For BN (zinc blende), we seek the strain along [111] under uniaxial stress at which the uniaxial stress comes to -32.8 GPa within 3.0 GPa, using r2SCAN calculations in VASP 6.6.1. Calculations are available only at -3, -1.5, +1.5 and +3 %, so the answer must be chosen from these settings.

A first calculation at +1.5 % yields 14.3 GPa. Because more stretching needs more tensile stress, a value that is too high calls for a move to -3 %. That setting gives -32.8 GPa. The result is within the tolerance, which ends the search after two runs.